This search concerns CdPb5Te6 (C2/m). We want the strain along [100] under uniaxial stress at which its density is 8.135 g/cm³, within 0.005 g/cm³. All runs use PBEsol in VASP. The available settings are -2, -1, 0, +1 and +2 %. No other values can be used.

At −1 %, the first run gives 8.218 g/cm³. With 0 % we get 8.193 g/cm³. We chose this setting because the last value was too high and stretching a crystal usually lowers its density. A linear estimate from the last two runs gives about +2.3 %. The nearest setting available is +2 %. There we get 8.138 g/cm³. This lies within the tolerance. The search took three runs.